Band gap across crystals of space group P3m1: a search for a target value

Which of 9 crystals of space group P3m1 has a band gap of 6.251 eV, within 0.090 eV? We calculate the band gap candidate by candidate with PBE0 in VASP. The structures come from a prior relaxation with PBE. Each candidate comes with a known mean atomic mass, as listed here:

| candidate | mean atomic mass (u) |
|---|---|
| MgSnN2 | 42.76 |
| AlBN2 | 16.45 |
| HfSiC2 | 57.65 |
| YScGaN3 | 40.93 |
| YScInN3 | 48.45 |
| Sc2GaInN4 | 41.31 |
| Sc2Al3BN6 | 22.14 |
| Mg2Zn2TeSe3 | 67.99 |
| YScAlN3 | 33.81 |

Among crystals of space group P3m1, a higher mean atomic mass has mostly gone together with a smaller band gap in earlier results, and the search makes use of this.

The first candidate is YScGaN3, and its band gap comes out as 2.605 eV. Since the result is too low, we go to a lower mean atomic mass: AlBN2, at 16.45 u, gives 6.264 eV. This crystal is the one the search looks for, and the search ends after two runs.